The in-plane stress of AlGaInP3 (P3m1) depends on the biaxial strain in the (0001) plane, and the task is to find the setting at which it equals 1.75 GPa within 0.30 GPa. All calculations use PBEsol in the unnamed plane-wave code. For this question, the available settings are -2, -1, +1 and +2 %. Runs at any setting in between cannot be made.

Starting at +2 %, the calculation returns 3.11 GPa.

More stretching needs more tensile stress, as is known from physics. With the current value too high, this fixes the side on which the next setting lies, and +1 % was therefore run. Its result was 1.61 GPa.

The value now agrees with the target of 1.75 GPa within the tolerance, and the search is complete after two runs.